## Looking through crystals that contain tellurium for a set band gap

Which of 14 crystals that contain tellurium has a band gap of 1.42 eV, within 0.06 eV? The band gap is calculated with PBEsol in VASP, one candidate at a time. For each candidate, the formation energy comes from earlier calculations. They are listed below.

| candidate | structure | formation energy (eV/atom) |
|---|---|---|
| Ge3TeSe2 | Immm | -0.17 |
| SrCa2Te3 | C2/m | -1.67 |
| WTeO6 | P2_1/c | -1.55 |
| ZnAgAuGeTe4 | P2 | -0.10 |
| Ge5Te4S | Cm | -0.12 |
| Hg3Te2Se | P-3m1 | -0.07 |
| Cd3TeSeS | Pmm2 | -0.50 |
| TiSn3Te3SeS4 | Cm | -0.46 |
| Zn2CdHgTe4 | I-4 | -0.33 |
| Zn2Hg2Te3Se | Pm | -0.29 |
| Mg3ZnTe2SeS | Pm | -0.89 |
| Mg7HgTe2Se6 | Amm2 | -0.98 |
| TaCrTe4 | Cmmm | -0.08 |
| Mg3Te2S | P3m1 | -0.96 |

Earlier results for crystals that contain tellurium show a pattern. Those with a higher formation energy mostly have a smaller band gap. That helps steer the search.

We start with Ge3TeSe2. The calculation gives 0.00 eV. The result is too low. The next pick is Mg7HgTe2Se6, with a lower formation energy of -0.98 eV/atom. It returns 1.39 eV. That result is close enough to the target of 1.42 eV. The search ends with this crystal.